## A worked example: the density of NbWMo6 (Pmmm) as a function of the strain along [100] under uniaxial stress

The task: find the strain along [100] under uniaxial stress at which NbWMo6 (Pmmm) has a density of 10.93 g/cm³, give or take 0.01 g/cm³. Calculations with PBE, run in VASP 6.6.1, will answer it. Before you choose, check which settings are available. The calculations exist only for 0, +1.2, +2.4 and +3.6 %.

At 0 %, the first run comes out at 11.00 g/cm³. So far the value is too high. Since stretching a crystal usually lowers its density, the next setting should lie on the side this points to, so we try +1.2 %. It gives 10.93 g/cm³. We are now within the tolerance, which ends the search after two runs.